Al3SbAsP (P3m1): biaxial strain in the (0001) plane needed for a given density

At which biaxial strain in the (0001) plane does the density of Al3SbAsP (P3m1) reach 3.760 g/cm³, within 0.010 g/cm³? LDA calculations in SIESTA answer this. Calculations are available only at -4.5, -3, -1.5 and 0 %.

A first calculation at 0 % yields 3.597 g/cm³. The current result is too low, and stretching a crystal usually lowers its density. The search therefore moves to −3 %. This gives 3.760 g/cm³. The result lies within the tolerance, and the search stops here.